## Which pressure gives the wanted band gap for Ba2Sn3PbO9 (P4/mmm)

To find the pressure that gives Ba2Sn3PbO9 (P4/mmm) a band gap of 2.351 eV (within 0.040 eV), I ran VASP with r2SCAN at several settings. We can only run it at 0, 2.5, 5, 7.5 and 10 GPa.

First I tried 0 GPa. The result was 1.779 eV. The value from the first run was too low, and that run already used an extreme setting. So the search can only go one way. 2.5 GPa comes next and gives 1.976 eV. A straight line through the last two runs reaches the target at about 7.3 GPa. The nearest available setting is 7.5 GPa. It gave 2.342 eV. This lies within the tolerance of the target. The search took three runs.

All runs are in the table below, first to last.

| pressure (GPa) | band gap (eV) |
|---|---|
| 0 | 1.779 |
| 2.5 | 1.976 |
| 7.5 | 2.342 |